What strain along [0001] under uniaxial stress gives Ni3Sn2S2 (R-3m) the density we are after

To find the strain along [0001] under uniaxial stress at which Ni3Sn2S2 (R-3m) has a density of 7.23 g/cm³ (within 0.01 g/cm³), I did a series of PBEsol runs with GPAW. I should mention that I'm limited to -2.4, -1.2, 0, +1.2 and +2.4 %, and runs at any other setting aren't possible.

A first calculation at 0 % came out at 7.18 g/cm³. So far the value had come out too low. As stretching a crystal usually lowers its density, the sensible next step was −1.2 %, and that run gave 7.21 g/cm³.

Fitting a straight line to the last two runs points to about −2.0 %. The run at −2.4 %, as close to that as the settings allow, gave 7.23 g/cm³. That falls within the tolerance, so no further runs were needed.

For reference, here are all the runs described above, in the order I did them.

| strain (%) | density (g/cm³) |
|---|---|
| 0 | 7.18 |
| −1.2 | 7.21 |
| −2.4 | 7.23 |